## Determination of the strain along [11-20] under uniaxial stress that gives PtSn2Se6 (P-3m1) a prescribed volume per atom

This entry determines the strain along [11-20] under uniaxial stress at which PtSn2Se6 (P-3m1) attains a volume per atom of 23.01 Å³, within a tolerance of 0.01 Å³. The calculations use LDA and were run in SIESTA. It should be understood that results can be obtained solely at -2.4, -1.2, 0, +1.2 and +2.4 %.

Starting at 0 %, one obtains 23.07 Å³.
The value obtained so far is too high. Since stretching a crystal usually gives it more volume, the next run is made at -1.2 %, which gives 23.02 Å³.
The result is thus close enough to the target, and the search is complete after two runs.